At which biaxial strain in the (0001) plane does the effective hole mass of GaN (wurtzite) come to 0.43 mₑ, within 0.01 mₑ? We determine this with PBE in the unnamed code. Only the settings -2, -1, 0, +1 and +2 % are open to calculation.

A first calculation at 0 % gives 0.38 mₑ. Since the result is too low and one run does not fix the direction, a second run follows at −1 %. It gives 0.41 mₑ. A straight line through the two latest results crosses the target near −1.7 %. We therefore calculate at −2 %, the nearest setting, and get 0.43 mₑ. The value falls within the tolerance, and the search concludes here.